The task is to identify which of 10 crystals that contain gallium reaches a band gap of 1.410 eV within 0.070 eV. Calculations with r2SCAN in VASP treat one candidate at a time. The crystal structures used in these calculations had previously been relaxed with PBE. The mean atomic mass of each candidate is already known and is listed below.

```
candidate,structure,mean atomic mass (u)
GaPt,P4/mmm,132.40
Ga3BSb4N8,Pm,51.19
Al2Ga2As3P,Cm,56.14
Al2GaBN4,P3m1,23.82
Sc2GaInN4,C2,41.31
AlGaCu2O4,P-6m2,35.97
GaInSbAs,P3m1,95.31
Li2GaPTe,P4/mmm,48.44
Ga6Sb3As2P,P31m,80.37
GaFe4S8,F-43m,42.28
```

Within crystals that contain gallium, earlier results link a higher mean atomic mass to a smaller value of band gap in most cases. The candidates are chosen accordingly. For Li2GaPTe, the first candidate, the calculation gives 0.000 eV. This result is too low, so the next candidate has a lower mean atomic mass: AlGaCu2O4, with 35.97 u. It gives 1.406 eV. This crystal matches the target 1.410 eV, so the search stops here after two runs.